We seek the biaxial strain in the (001) plane at which Ga2O3 (C2/m) has a band gap of 2.392 eV, to within 0.010 eV. The answer comes from optB88-vdW calculations run in SIESTA. Before these calculations, all structures had been relaxed with PBEsol. Calculations are available only at -3, -2, -1 and 0 %.

The search begins at 0 %, which yields 2.212 eV. The opening run, at an outermost setting, returned a value below the target. All remaining candidates lie on one side of it. The search continues with -1 %, which gives 2.308 eV. The last two runs define a straight line that meets the target at roughly -1.9 %. The setting -2 % lies closest to this. It gives 2.391 eV. This lies within the tolerance of the target, and the search ends.